We want to find the share of Si replaced by Ge at which Si (diamond) has a transverse speed of sound of 4.004 km/s, give or take 0.100 km/s. To find it, we run r2SCAN+rVV10 in VASP. The set of possible runs is limited to 0, 25, 50, 75 and 100 %.

The first run, at 75 %, gives 3.574 km/s. That's too low, but one run doesn't tell us which way to go, so we try 50 % next. It gives 4.021 km/s. Since this is within the tolerance of the target value, there is no need for another run. If we interpolate between the runs, exactly 4.004 km/s would come at about 51.0 %.